Tuning the volume per atom of IrMoO5 (Amm2) by biaxial strain in the (001) plane

The task is to locate the biaxial strain in the (001) plane at which IrMoO5 (Amm2) reaches a volume per atom of 13.18 Å³, with a tolerance of 0.05 Å³. Calculations were done with MACE-MPA-0 in MACE. Only the following settings can be checked: -2.4, -1.2, 0, +1.2 and +2.4 %.

Run 1 was made at 0 % and gave 13.62 Å³. At this stage the value is too high. Given that stretching a crystal usually gives it more volume, -1.2 % is the setting to try. It returns 13.38 Å³. The next setting comes from a straight line through the last two runs, which hits the target at roughly -2.2 %. Nearest available is -2.4 %, with 13.16 Å³. Result within tolerance: -2.4 %, giving 13.16 Å³. Runs made: three runs.